**Adjustment of biaxial strain in its plane to obtain a given mean nearest-neighbour distance in MoTe2 (single layer)**

For MoTe2 (single layer), the biaxial strain in its plane is sought at which the mean nearest-neighbour distance equals 2.7355 Å, with a tolerance of 0.0020 Å. The values are obtained from calculations with PBE in the unnamed plane-wave code. For this purpose, computations are limited to the values 0, +1.5, +3 and +6 %.

At +6 %, the first run produces a value of 2.7836 Å.

The result so far is too high. The relation that stretching a crystal usually moves its atoms apart determines the side on which the search continues, and the calculation at +1.5 % yields 2.7457 Å.

According to a linear estimate from the last two runs, the target lies at about +0.3 %. The calculation is carried out at 0 %, the nearest available setting, and produces 2.7352 Å.

This value lies within the tolerance, and the search concludes.